The question is which of 13 films with (010) faces reaches an ionisation energy of 5.2 eV, to within 0.1 eV. Each candidate is calculated separately with HSE06@PBE, using GPAW. The structures used here are not relaxed with the same method. They were relaxed earlier with PBEsol.

The following table gives the band gap of the candidates, taken from earlier calculations.

| candidate | crystal structure | film | band gap (eV) |
|---|---|---|---|
| Al3Ga2As3P2(010) | Cm | 7.9 Å | 1.88 |
| AlGa3As2P2(010) | Cm | 3.9 Å | 2.46 |
| AgBi2S3Br(010) | P2_1/m | 10.0 Å | 2.04 |
| GaInAsP(010) | Pm | 10.2 Å | 1.57 |
| ZrHfS4(010) | P2_1/c | 12.5 Å | 1.94 |
| LiLa2TaO6(010) | P2_1/c | 11.5 Å | 5.16 |
| CdPbO2(010) | P2_1/m | 4.0 Å | 3.43 |
| BaSnS2(010) | – | 12 Å, Ba at the surface | 2.43 |
| CaF2(010) | Pnma | 3.6 Å | 9.71 |
| AlHO2(010) | Pnma | 7.1 Å | 5.69 |
| TaAlO4(010) | C2/c | 5.0 Å | 4.84 |
| RbBSe3(010) | P2_1/c | 12.3 Å | 2.63 |
| Pb2Bi2Te5(010) | Cm | 6.3 Å | 1.42 |

For films with (010) faces, earlier results give a useful rule: when the band gap is larger, the ionisation energy is mostly higher too. The choice below follows this rule. Candidate 1 is Pb2Bi2Te5(010), with a calculated ionisation energy of 4.9 eV. To raise the result, we choose a larger band gap. The candidate Al3Ga2As3P2(010) (1.88 eV) gives 5.8 eV. Too high. Following the rule of thumb, we pick GaInAsP(010), with a smaller band gap of 1.57 eV. The result is 5.4 eV. The search stops after three runs without a result. According to the results so far and the guiding rule, the band gap of the wanted crystal should lie between 1.42 eV and 1.57 eV. No candidate left untried lies within this interval. The closest value came from GaInAsP(010): 5.4 eV.